For Si5Sn2C (Cmm2), we look for the pressure giving a lattice parameter c of 5.4403 Å, accepting results within 0.0040 Å. The calculations use r2SCAN in GPAW. Only the settings 0, 1, 2, 3 and 4 GPa are available for runs in this workflow.

The first run, at 0 GPa, gives 5.5145 Å. At this point the result is too high. It is known that pressure usually shortens the lattice parameters, so the search moves to 2 GPa, obtaining 5.4761 Å. The last two runs, joined by a straight line, point to about 3.9 GPa. Running at the nearest available setting, 4 GPa, gives 5.4388 Å. The result is close enough to 5.4403 Å, and the search stops here after three runs.